At which strain along [1-100] under uniaxial stress does HgCdTe2 (R3m) attain a volume per atom of 34.374 Å³, to within 0.008 Å³? This was determined from PBEsol calculations performed with VASP. Calculations are available only at the following settings: -1.5, -1, -0.5 and 0 %.

At 0 %, the calculation gives 34.429 Å³. It is known that stretching a crystal usually gives it more volume. As the value so far was too high, the search moved to -1 %, where the result was 34.323 Å³. The straight line through the last two points meets the target at roughly -0.52 %. We therefore ran -0.5 %, the nearest available setting, and obtained 34.378 Å³. The result is within the tolerance, so no further runs were required.